**Screening of crystals of space group R-3m by mean nearest-neighbour distance**

From a set of 12 crystals of space group R-3m, a crystal with a mean nearest-neighbour distance of 2.7942 Å, allowing a deviation of 0.0400 Å, is to be found. Each candidate is calculated individually in the chgnet package at the CHGNet 0.3.0+D3(BJ) level.

Known values of the mean atomic mass for the candidates are collected in the table below.

```
candidate    mean atomic mass (u)
MgZnO2                         30
LiCoO2                         24
NdOF                           60
K2BrCl                         48
Bi2Te3                        160
InAlN2                         42
Bi2S3                         103
Bi2Te2S                       141
MnBi2Te2Se2                   127
KYS2                           48
LaSb5O12                       52
Li4TaCo3O8                     32
```

Earlier results for crystals of space group R-3m show that those with a higher mean atomic mass mostly have a larger mean nearest-neighbour distance. This is used to guide the choice of candidates. For LiCoO2, the first candidate, the calculated mean nearest-neighbour distance is 1.9681 Å. This result is below the target, so a crystal with a higher mean atomic mass is taken next: Bi2S3, whose mean atomic mass is 103 u. It gives 2.7668 Å. This crystal is therefore accepted as the one looked for, and the search is concluded.